I looked for the biaxial strain in the (100) plane that brings the density of Rb2MnSe2 (Ibam) to 3.757 g/cm³, within 0.007 g/cm³, using PBE in Quantum ESPRESSO and trying one setting after another. Bear in mind that the calculations can be set up at -1.2, 0, +1.2 and +2.4 % and at no other settings.

My starting point was 0 %, and the result there was 3.713 g/cm³. Since the value was too low and stretching a crystal usually lowers its density, the sensible next step was -1.2 %. It gave 3.756 g/cm³. Since this lies within the tolerance, the search was complete after two runs.